We look for a crystal with a Debye temperature of 397.8 K, give or take 10.0 K, among 11 crystals that contain lithium. The Debye temperature is computed for one candidate after another, with SevenNet-l3i5 in SevenNet.

We already have the mean nearest-neighbour distance for all candidates from earlier calculations. Here they are:

```
candidate     structure  mean nearest-neighbour distance (Å)
Li2NbBiO6            R3                               2.0555
Li2ZnGeSe2S2       Fmm2                               2.3522
LiAlSn2O6            R3                               1.9877
Li2NbAsO6            R3                               1.9247
LiBiO3              R-3                               2.1236
CaLiAlCu          F-43m                               2.8651
LiBeCuIr          F-43m                               2.4272
Sr4Li4Al3Sn        P3m1                               3.1144
Li6AsPO8            P23                               1.7980
Li11Co2           I-43m                               2.6863
KLiTa2O6             R3                               2.0276
```

In earlier results for crystals that contain lithium, the ones whose mean nearest-neighbour distance is larger mostly have a Debye temperature that is lower, so the mean nearest-neighbour distance is a useful guide here.

1. To start, we calculate LiAlSn2O6 and get 554.9 K.
2. The value lies above the target, and Li11Co2, whose mean nearest-neighbour distance of 2.6863 Å is larger, is tried next. The result is 399.9 K.

So this is the one, and no further candidates need checking.